Among crystals that contain indium, a crystal with the wanted band gap

The band gap of 13 crystals that contain indium is calculated one by one with HSEsol in VASP until one comes within 0.1 eV of 3.5 eV. The crystal structures had been relaxed with PBEsol before these calculations. The mean atomic mass of each candidate is already known and is listed below.

| candidate | structure | mean atomic mass (u) |
|---|---|---|
| ScInN2 | P3m1 | 46.95 |
| AlIn3P4 | P3m1 | 61.92 |
| NaInS2 | R-3m | 50.48 |
| GaInP2 | Pmn2_1 | 61.62 |
| GaIn2AsP2 | Imm2 | 72.71 |
| In2SbAs | P3m1 | 106.58 |
| In2Cd3SnO8 | Cm | 58.11 |
| InGaZnO4 | R3m | 44.85 |
| LaIn2BiO6 | P-3m1 | 67.35 |
| In5BN6 | P3m1 | 55.75 |
| AlIn2AsP2 | P3m1 | 65.58 |
| InAs | rock salt | 94.87 |
| ScGa2InO6 | P3m1 | 39.52 |

Since earlier results for crystals that contain indium show that those with a higher mean atomic mass mostly have a smaller band gap, the mean atomic mass of each candidate offered a guide to where its band gap would lie.

The first candidate is In2SbAs, and its band gap comes out as 0.0 eV.

The result lies below the target. The next candidate therefore has a lower mean atomic mass: InGaZnO4, at 44.85 u, which gives 2.9 eV.

This is below the target, and ScGa2InO6 is chosen next for its lower mean atomic mass of 39.52 u. It yields 3.5 eV.

This matches the target of 3.5 eV, so the search stops with this crystal.